Which of 14 crystals that contain tellurium has a minimum direct gap of 1.26 eV, within 0.04 eV? This is found by calculations with GLLB-SC in GPAW 26.7.0, one candidate at a time. Relaxation of the structures was done beforehand, with PBE+D3(BJ). The mean atomic mass of each candidate is available beforehand. It is shown here.

| candidate | mean atomic mass (u) |
|---|---|
| Bi2Te2Se (R-3m) | 150.4 |
| TeSe11 (C2) | 83.0 |
| PbBi4Te7 (P-3m1) | 161.4 |
| GaTeCl (Pnnm) | 77.6 |
| Bi3SbTe4Se2 (Cm) | 141.7 |
| Mo4Te3Se2S3 (Pm) | 85.1 |
| Mo4TeSe6S (Pm) | 84.8 |
| Bi2Sb2Te5Se (Pm) | 137.8 |
| W3MoTe4Se4 (Pmm2) | 122.8 |
| Ga2TeSe (P-6m2) | 86.5 |
| As2Te2S (R3m) | 87.4 |
| Ga4TeSe2S (P2/m) | 74.6 |
| WMoTeS3 (P3m1) | 83.9 |
| W4TeSe7 (Cm) | 118.0 |

For crystals that contain tellurium, earlier results indicate that a higher mean atomic mass mostly goes with a smaller minimum direct gap. The candidates are chosen with this in mind.

For GaTeCl, taken first, a minimum direct gap of 3.30 eV is found. The value is too high. The next candidate, PbBi4Te7, has a higher mean atomic mass (161.4 u). For it, 0.70 eV is obtained. From a straight line through the last two results, about 143.4 u is expected for the mean atomic mass. Bi3SbTe4Se2 is nearest among those left, with 141.7 u. It gives 0.67 eV. The result for Bi3SbTe4Se2 does not follow the rule of thumb. It is further from the target. More than the mean atomic mass must matter. The search continues. To bring the result up, we choose W4TeSe7, whose mean atomic mass is lower at 118.0 u. The calculation gives 1.51 eV. The target is placed at a mean atomic mass of about 125.1 u by a straight line. The nearest candidate left is W3MoTe4Se4, with 122.8 u. It gives 1.23 eV. This is the crystal that was looked for, and the search ends.